The density of FeNiRu2 (C2/m) as a function of biaxial strain in the (001) plane

At which biaxial strain in the (001) plane does the density of FeNiRu2 (C2/m) reach 10.63 g/cm³, within 0.03 g/cm³? I answer this question with calculations using PBEsol in VASP. Calculations are available only at the following settings: -2.4, -1.2, 0, +1.2 and +2.4 %.

A first calculation at +1.2 % yields 10.69 g/cm³. The search has so far produced a value that is too high. As stretching a crystal usually lowers its density, the setting to try next is +2.4 %. Its result is 10.55 g/cm³. No setting meets the tolerance. The target of 10.63 g/cm³ lies between the results for +1.2 % and +2.4 %, two neighbouring settings, but neither comes close enough. The nearer of the two is +1.2 %, with 10.69 g/cm³, and a straight line between the two results reaches the target at about +1.7 %.